Our target is a minimum direct gap of 0.61 eV for Ga3Fe (P4_2/mnm), within 0.01 eV, and the setting to vary is the biaxial strain in the (001) plane. Each run is a PBEsol calculation in GPAW. Any answer has to come from a short list, since runs are available at -1.2, 0, +1.2 and +2.4 % and nowhere in between.

The first run, at +1.2 %, gives 0.66 eV. The result lies above the target. To learn which way to move, we need a second point, so the next run is at -1.2 %. It comes out at 0.55 eV.

The linear estimate from the two latest runs is about +0.1 %. Running at 0 %, the nearest possible setting, gives 0.61 eV. The result is within the tolerance, so the search finishes after three runs.

The full sequence of calculations, as described above, is set out in the table below.

<table>
<tr><th>strain (%)</th><th>minimum direct gap (eV)</th></tr>
<tr><td>1.2</td><td>0.66</td></tr>
<tr><td>-1.2</td><td>0.55</td></tr>
<tr><td>0</td><td>0.61</td></tr>
</table>